**Search for a target volume per atom among crystals of space group R-3m**

Among 9 crystals of space group R-3m, one with a volume per atom of 17.3 Å³ within 0.6 Å³ is sought. Each candidate is calculated separately using PBE in VASP. For all candidates the mean atomic mass is known in advance. The values are:

| candidate | mean atomic mass (u) |
|---|---|
| MgCuO2 | 30 |
| Y3Sc4N7 | 39 |
| Sn7Se5S2 | 92 |
| Rb2O | 62 |
| CdPbSe2 | 119 |
| Cd2PCl | 73 |
| ZrTi2Ni9 | 60 |
| AlGa | 48 |
| Nd2Fe6OsGe4 | 85 |

Among crystals of space group R-3m, a higher mean atomic mass has mostly gone together with a larger volume per atom in earlier results, and the choice was made accordingly.

1. Rb2O is calculated first. Its volume per atom is 34.6 Å³.
2. The value exceeds the target. Next is MgCuO2, whose mean atomic mass is lower, at 30 u. The result is 9.7 Å³.
3. A straight line through the last two results puts the target at a mean atomic mass of about 40 u. Of the crystals left, Y3Sc4N7 comes nearest, at 39 u, and gives 12.9 Å³.
4. From the last two results, a linear estimate gives roughly 51 u for the mean atomic mass. The candidate left that comes nearest is AlGa (48 u). It gives 17.5 Å³.

With this result the search is complete: this crystal is the one required.